## Maximum zone-centre phonon frequency without LO shift across crystals that contain zirconium: a search for a target value

The target is a maximum zone-centre phonon frequency without LO shift of 750.55 cm⁻¹, with a tolerance of 20.00 cm⁻¹. We compute candidates from 16 crystals that contain zirconium one after the other, using PET-OMAD-S in UPET.

The candidates and their known mean atomic mass are:

| candidate | mean atomic mass (u) |
|---|---|
| SrZrO3 (cubic perovskite) | 45.37 |
| Zr3Si3N8 (P-6) | 33.57 |
| ZrSi2GeO8 (P3) | 29.00 |
| ZrNbV4 (Cm) | 64.65 |
| Zr2Hf3N5 (C2/m) | 78.80 |
| Li2ZrMoO6 (R3) | 29.70 |
| Lu3ZrN4 (Pm-3m) | 84.02 |
| ZrTi2VSi4 (Pmm2) | 43.78 |
| ZrSn5N8 (F-43m) | 56.92 |
| ZrNb7N8 (Cmmm) | 53.35 |
| ZrMoSi (Fmmm) | 71.75 |
| ZrSn3Te8 (R-3m) | 122.35 |
| ZrTi6N7 (C2/m) | 34.03 |
| ZrTa4WC6 (P3m1) | 89.24 |
| ZrSnN2 (Ima2) | 59.49 |
| ZrTi2WN2 (Amm2) | 66.47 |

Among crystals that contain zirconium, a higher mean atomic mass has mostly gone together with a lower maximum zone-centre phonon frequency without LO shift in earlier results, and the search makes use of this.

1. We begin with Lu3ZrN4 and find 488.23 cm⁻¹.
2. This is too low, so we take a crystal with a lower mean atomic mass next: ZrSn5N8, whose mean atomic mass is 56.92 u. It gives 774.58 cm⁻¹.
3. A straight line through the last two results puts the target at a mean atomic mass of about 59.19 u. Among the remaining candidates ZrSnN2 comes nearest (59.49 u), and it gives 750.42 cm⁻¹.

This crystal matches the target of 750.55 cm⁻¹, and the search stops after three runs.